# PdPtIr2Si4 (Pm): the biaxial strain in the (001) plane at which a target density is reached

The question is at which biaxial strain in the (001) plane the density of PdPtIr2Si4 (Pm) reaches 11.557 g/cm³, within 0.020 g/cm³. It is answered by PBEsol calculations in GPAW. Runs can be performed at the following settings only: -1.6, -0.8, 0, +0.8 and +1.6 %.

The search is started at 0 %, where 11.459 g/cm³ results. Because stretching a crystal usually lowers its density, a value that is too low indicates on which side the next setting should lie. The setting -0.8 % was taken and yielded 11.560 g/cm³.

The target of 11.557 g/cm³ is reached within the tolerance. No further settings were tried. By interpolation between runs, the exact value of 11.557 g/cm³ corresponds to about -0.776 %.